Question: at which share of Al replaced by Ge does the lattice parameter a of AlAgS2 (P3m1) reach 3.504 Å, within 0.002 Å? We answer this with PBEsol calculations in the unnamed plane-wave code. Only the settings 0, 5.56, 11.11 and 25 % are available for runs.

The first run, at 11.11 %, gives 3.513 Å. Too high so far. We do not yet know which way to move, so we test 0 %. This gives 3.496 Å. A linear estimate from the last two points puts the target near 5.2 %. We run 5.56 %, the closest setting. It gives 3.504 Å. The result falls within the tolerance. The search is done, with three runs in total.